# Screening crystals with the fluorite structure for minimum optical phonon frequency

We seek, among 13 crystals with the fluorite structure, a crystal whose minimum optical phonon frequency is 1093.63 cm⁻¹ to within 40.00 cm⁻¹. Each candidate is calculated in turn using MACE-MPA-0 in MACE. Values of volume per atom for the candidates, known from earlier calculations, are given in the table.

```
candidate,volume per atom (Å³)
ZrSe2,23.83
NiW2,15.78
NbH2,7.86
AuO2,10.69
TiF2,11.72
NiRu2,14.76
ZrO2,11.44
TiCl2,19.88
VH2,6.23
NiSi2,13.47
CoSi2,12.97
VO2,9.17
RuSi2,15.28
```

Earlier results for crystals with the fluorite structure show that those with a larger volume per atom mostly have a lower minimum optical phonon frequency. This guides the choice of the next candidate.

The first candidate is AuO2. Its minimum optical phonon frequency comes out as 311.15 cm⁻¹. The result falls short of the target. We therefore choose VH2, whose volume per atom is smaller (6.23 Å³), and obtain 1162.68 cm⁻¹. Drawing a straight line through the last two points gives a target volume per atom of about 6.59 Å³. The candidate closest to this is NbH2, with 7.86 Å³. It yields 1095.14 cm⁻¹. The search therefore ends with this crystal.